Among 15 crystals of space group Pmm2, one with a mean nearest-neighbour distance within 0.0300 Å of 2.1331 Å is sought. Calculations with PBE in VASP 6.6.1 are run for one candidate at a time. Below, each candidate is shown with its mean atomic mass, which is available in advance.

| candidate | mean atomic mass (u) |
|---|---|
| NaLiTa2O6 | 48.8 |
| Ti2V3Mo3 | 67.1 |
| Ag12Sn3Sb | 110.8 |
| Cu3Ag3SnSb | 94.3 |
| MgZn3S4 | 43.6 |
| PdIrSi2 | 88.7 |
| Mg3CdTe3S | 75.0 |
| TiCdSeC | 62.8 |
| AlBiAsP | 85.5 |
| GaIn3Sb3As | 106.8 |
| Sc5In3N8 | 42.6 |
| CaZr2PbO6 | 52.6 |
| Al3Ga3Sb5N | 76.1 |
| CrRu6Mo | 94.3 |
| ZnSiSbP | 61.5 |

Earlier results for crystals of space group Pmm2 show that those with a higher mean atomic mass mostly have a larger mean nearest-neighbour distance. This guides the choice of candidates.

The first candidate is CrRu6Mo, and its mean nearest-neighbour distance comes out as 2.6497 Å.

That is too high, so a crystal with a lower mean atomic mass comes next: NaLiTa2O6, with 48.8 u. It gives 2.0126 Å.

Drawing a straight line through the last two points, the target lies near a mean atomic mass of 57.4 u. The closest candidate left is ZnSiSbP, at 61.5 u, with a result of 2.4187 Å.

Following a straight line through the previous two results, a mean atomic mass of about 52.6 u should hit the target. The candidate nearest to that is CaZr2PbO6 (52.6 u), giving 2.1187 Å.

That makes it the crystal sought, and the search stops after four runs.